Target: a formation energy of -2.138 eV/atom, within 0.100 eV/atom. The candidates are 12 crystals of space group R32. We run PBEsol calculations in VASP 6.6.1, one crystal after another.

Known values of mean atomic mass for the candidates:

```
candidate   mean atomic mass (u)
SrZrFe2O6                     39
V2In3As3                      84
Ta3Nb3Si2                    110
LaFe2BiO6                     56
CrWMoN3                       62
SrSc2HfO6                     45
SrSc2TiO6                     32
AlMo2N3                       43
SrSc2ZrO6                     36
YInO3                         50
LaFe3B4O12                    27
MnSnO3                        44
```

Among crystals of space group R32, a higher mean atomic mass mostly goes with a higher formation energy. This comes from earlier results. It helps us pick the next candidate.

1. For AlMo2N3, the first candidate, we get -0.672 eV/atom.
2. Too high. We move to a lower mean atomic mass and try LaFe3B4O12 (27 u). The result is -2.147 eV/atom.

This is the crystal the search was after. It took two runs to find it.